The question is which of these 9 crystals of space group Cm has a volume per atom of 22.927 Å³, within 0.700 Å³. The volume per atom is calculated with LDA in CP2K 2026.2, one candidate at a time. The following list gives the mean atomic mass of each candidate, known in advance.

<table>
<tr><th>candidate</th><th>mean atomic mass (u)</th></tr>
<tr><td>Cd2TeS</td><td>96.12</td></tr>
<tr><td>B2PN</td><td>16.65</td></tr>
<tr><td>Al3Ga2As2P3</td><td>46.32</td></tr>
<tr><td>Al5GaP4N2</td><td>29.71</td></tr>
<tr><td>GaIn2P3</td><td>65.38</td></tr>
<tr><td>GaAl3N4</td><td>25.84</td></tr>
<tr><td>Al2GaInP4</td><td>45.30</td></tr>
<tr><td>Ga3AlAs4</td><td>66.98</td></tr>
<tr><td>In3SbAs2</td><td>102.68</td></tr>
</table>

The choice follows a trend seen in earlier results for crystals of space group Cm: those with a higher mean atomic mass mostly have a larger volume per atom as well.

For Al5GaP4N2, the first candidate, the result is 16.213 Å³. To bring the value up, the next candidate has a higher mean atomic mass: GaIn2P3 (65.38 u). The result is 23.084 Å³. With this result inside the tolerance, the search is complete after two runs.